For YAl2InN4 (Pmmm), the aim is a band gap of 1.088 eV, within 0.010 eV, by adjusting the pressure. Each run is calculated with optB88-vdW in SIESTA. Structural relaxation had been carried out separately, with PBEsol. Calculations are available only at 0, 2.5, 5 and 7.5 GPa.

The initial run at 7.5 GPa yields 1.204 eV. The value from the first run, made at an extreme setting, exceeds the target. With the search thus confined to one side, 5 GPa follows and gives 1.158 eV. Continuing in the same direction, the run at 0 GPa gives 1.058 eV. A straight line through the last two runs reaches the target at about 1.5 GPa. The nearest available setting, 2.5 GPa, gives 1.109 eV. The search ends without a match. The settings 0 GPa and 2.5 GPa are neighbours whose results bracket the target of 1.088 eV, though both miss the tolerance. The closest result is that of 2.5 GPa, at 1.109 eV, and a linear estimate puts the target at about 1.5 GPa.